# A wanted density for Al (fcc) by adjusting the pressure

Sought: the pressure that brings the density of Al (fcc) to 3.10 g/cm³, within 0.02 g/cm³. Each run uses PBEsol in ABINIT 10.8.3. The available settings are 0, 5, 10, 15 and 20 GPa. No other setting can be run.

The first run, at 5 GPa, gives 2.93 g/cm³.

It is known that pressure raises the density. Because the current value is too low, the next run used 15 GPa and obtained 3.17 g/cm³.

By a straight line through the last two runs, the target lies at about 12.1 GPa. Taking the nearest setting, 10 GPa, the result is 3.05 g/cm³.

Between the adjacent settings 10 GPa and 15 GPa the result crosses 3.10 g/cm³, but neither lands within the tolerance, so no available setting fits. The nearest result is 3.05 g/cm³, from 10 GPa. A straight line through both results meets the target at roughly 12.1 GPa.